### Screening crystals of space group P3m1 for a target maximum zone-centre phonon frequency without LO shift

Among 12 crystals of space group P3m1, one with a maximum zone-centre phonon frequency without LO shift of 198.79 cm⁻¹, within 20.00 cm⁻¹, is sought. Candidates are calculated one at a time with MACE-MPA-0 in MACE 0.3.16.

The table lists the volume per atom of each candidate, as obtained in earlier calculations.

\begin{tabular}{lr}
\hline
candidate & volume per atom (Å³) \\
\hline
Al5Ga2BN8 & 10.37 \\
In6SbAs5 & 30.78 \\
Ni6Pt2Si3Ge & 12.39 \\
InAlN2 & 13.15 \\
Al2Ni2Cu & 13.57 \\
Y4AlGaAs6 & 30.62 \\
Zn2HgSeS2 & 23.39 \\
GaAuPd2Sn & 19.09 \\
CaTiSO2 & 14.17 \\
Al3PN2 & 13.55 \\
LaNdO3 & 16.07 \\
Mg3CdO4 & 13.25 \\
\hline
\end{tabular}

Earlier results for crystals of space group P3m1 show that a larger volume per atom mostly goes with a lower maximum zone-centre phonon frequency without LO shift. This guides the choice among the candidates. The first candidate is Y4AlGaAs6, with a maximum zone-centre phonon frequency without LO shift of 325.08 cm⁻¹. Too high, hence a larger volume per atom. In6SbAs5, at 30.78 Å³, gives 209.21 cm⁻¹. The result is within the tolerance, and this crystal is the one sought.